Question: at which pressure does the minimum direct gap of HfSnO4 (R-3m) reach 5.2 eV, within 0.1 eV? Calculations with GLLB-SC in GPAW 26.7.0 answer it. The geometries come from an earlier relaxation with PBEsol. The calculations can be done at 0, 5, 10, 15 and 20 GPa and at no other setting.

A first calculation at 0 GPa yields 4.9 eV.

A value that is too low at an end setting leaves one direction open. The search takes that direction. 5 GPa gives 5.2 eV. The tolerance is met. The search stops here.